Which of these 10 crystals of space group R-3m that contain oxygen has a shear modulus of 96.72 GPa, within 3.00 GPa? We find out by running SevenNet-0 in SevenNet on one candidate at a time. Here is the formation energy for each candidate, taken from earlier calculations.

```
candidate   formation energy (eV/atom)
GdSiO                            -2.13
BaSrHfSnO6                       -2.83
Cs2Sc2SO3                        -2.46
AlAgO2                           -1.98
Zn2Al3InO8                       -2.33
Zr3HfO8                          -3.36
KAsO2                            -1.05
Mg3ZnSi2O8                       -2.58
MgGeO2                           -1.57
Rb2ZnSeSO6                       -1.44
```

Earlier results for crystals of space group R-3m that contain oxygen show that those with a higher formation energy mostly have a lower shear modulus. We use that to pick which candidate to try.

The first candidate is Cs2Sc2SO3, which gives 9.51 GPa. That lands too low. We choose Zr3HfO8, which has a lower formation energy of -3.36 eV/atom, and get 96.10 GPa. So this is the crystal we are looking for, and we stop after two runs.